Among 12 crystals that contain bismuth, one is wanted with a mean nearest-neighbour distance of 2.253 Å, give or take 0.030 Å. The mean nearest-neighbour distance comes from PET-OMAD-S calculations in UPET, run for one candidate at a time. The table below gives the known mean atomic mass for each candidate.

\begin{tabular}{lrr}
\hline
candidate & structure & mean atomic mass (u) \\
\hline
Bi2Te3 & C2/c & 160.2 \\
LiPd2Bi & Heusler & 107.2 \\
RbBi2 & cubic Laves & 167.8 \\
AlGaInBiSb4 & Aem2 & 113.4 \\
BiSbTe2S & Cm & 123.6 \\
BiPO4 & Cmcm & 50.7 \\
Ti2TaBi & P4/mmm & 121.4 \\
Ga2InBi3 & P-3m1 & 146.9 \\
Y4AlPd4Bi & P4/m & 101.7 \\
Ba2NbBiO6 & P4/mmm & 67.3 \\
K2CuBiI6 & Fm-3m & 111.2 \\
TaNb3BiAsP2 & Pm & 100.7 \\
\hline
\end{tabular}

As a guide, earlier results show that crystals that contain bismuth with a higher mean atomic mass mostly have a larger mean nearest-neighbour distance.

The search starts with Ga2InBi3, which gives 3.030 Å. Since the result is above the target, a crystal with a lower mean atomic mass comes next. TaNb3BiAsP2, at 100.7 u, gives 2.572 Å. A linear estimate from the last two results points to a mean atomic mass of about 68.5 u. Ba2NbBiO6, at 67.3 u, is the nearest of those left, and its result is 2.242 Å. This crystal is within the tolerance, and the search is complete.